Among 14 crystals of space group R-3m, we want one whose band gap is 1.917 eV, within 0.100 eV. The band gap is calculated for each candidate in turn, with r2SCAN+D4 in VASP. The geometries were taken as relaxed with PBE+D3(BJ), a different method from the one used for these results. Each candidate's mean atomic mass is known beforehand and is listed here.

```
candidate,mean atomic mass (u)
Bi2Te3,160.2
Bi2SO2,96.4
CdCl2,61.1
Bi2TeO2,115.5
Bi2S3,102.8
Bi2Se3,131.0
Sb2Se3,96.1
Bi2TeSe2,140.7
Sb2TeSe2,105.8
Sb2Te3,125.3
CdBr2,90.7
MgIn2Se4,81.4
Bi2Te2S,141.0
GaS,50.9
```

Among crystals of space group R-3m, those with a higher mean atomic mass mostly have a smaller band gap, judging by earlier results. That shapes which candidate we try. For the first candidate, MgIn2Se4, the band gap is 0.871 eV. The result is below target, so a lower mean atomic mass is called for. GaS has 50.9 u and comes out at 1.901 eV. This is the crystal we were looking for, so the search stops after two runs.